# Search over pressure for a target lattice parameter a in AlGa2N3 (P3m1)

The aim here is to find the pressure at which the lattice parameter a of AlGa2N3 (P3m1) reaches 3.172 Å within 0.003 Å, using PBE calculations in VASP. Runs are available at 0, 3, 6 and 12 GPa and at no other settings, which means the setting in question can only be one of these.

At 0 GPa, the first value obtained is 3.188 Å. It is known that pressure usually shortens the lattice parameters. With the current value too high, this pointed the search toward 3 GPa, and the run there gave 3.171 Å. Since the value is within the tolerance, the search ends at this run, having used two runs in total. Interpolated between the runs, the setting for exactly 3.172 Å comes to about 2.82 GPa.